For AlBiO3 (R3c), the mean nearest-neighbour distance is to be brought to 1.9434 Å within 0.0009 Å by choosing the biaxial strain in the (0001) plane. Runs use r2SCAN+D4 in VASP. The choice is restricted to -2.25, -1.5, -0.75 and 0 %.

The search begins at 0 %, which gives 1.9613 Å.

−1.5 % is tried next because the value so far is too high and stretching a crystal usually moves its atoms apart. The result is 1.9498 Å.

A straight line through the last two runs reaches the target at about −2.33 %. The nearest available setting, −2.25 %, gives 1.9440 Å.

The result is within the tolerance. The search is complete after three runs.